### Adjusting the share of Ni replaced by Li until MgInNi2 (I4/mmm) has the required density

I looked for the share of Ni replaced by Li at which the density of MgInNi2 (I4/mmm) hits 7.1 g/cm³ (tolerance 0.2 g/cm³), using SevenNet-l3i5 in SevenNet. Runs are only available at 0, 25, 50, 75 and 100 %.

I started at 100 % and got 3.4 g/cm³.
The value from the first run, at the edge of the available settings, is too low. That leaves one direction only, and 50 % gives 5.3 g/cm³.
The last two runs, joined by a straight line, put the target near 3 %. The closest available, 0 %, gives 7.2 g/cm³.
That is close enough, so the search stops after three runs.